The study searches 16 crystals of space group Fm-3m that contain oxygen for one with a lattice parameter a of 8.413 Å, within 0.030 Å. We compute the lattice parameter a for one candidate after another, using SevenNet-l3i5 in SevenNet. Each candidate comes with a known mean atomic mass, listed below.

| candidate | mean atomic mass (u) |
|---|---|
| CaAsO3 | 32.60 |
| ZrSnPb2O6 | 72.03 |
| Sr2MnCoO6 | 38.51 |
| Ba2ZrNbO6 | 55.48 |
| LaAl2BiO6 | 49.78 |
| GeAsO3 | 39.11 |
| Ba2YTaO6 | 64.05 |
| Mg2ZrTiO6 | 28.37 |
| SnAsO3 | 48.33 |
| Sr2ZnReO6 | 52.28 |
| Ba2TiRuO6 | 51.96 |
| Y6Al2O | 67.04 |
| PbAsO3 | 66.02 |
| BaSrHf2O6 | 67.79 |
| Ba2ScTaO6 | 59.66 |
| Sr2NiWO6 | 51.38 |

The choice follows a trend in earlier results for crystals of space group Fm-3m that contain oxygen: a higher mean atomic mass usually comes with a larger lattice parameter a.

We begin with GeAsO3, which gives 7.778 Å. Since the value lies below the target, we choose a higher mean atomic mass and calculate Ba2ZrNbO6 (55.48 u), which gives 8.408 Å. That matches the target of 8.413 Å, and the search stops after two runs.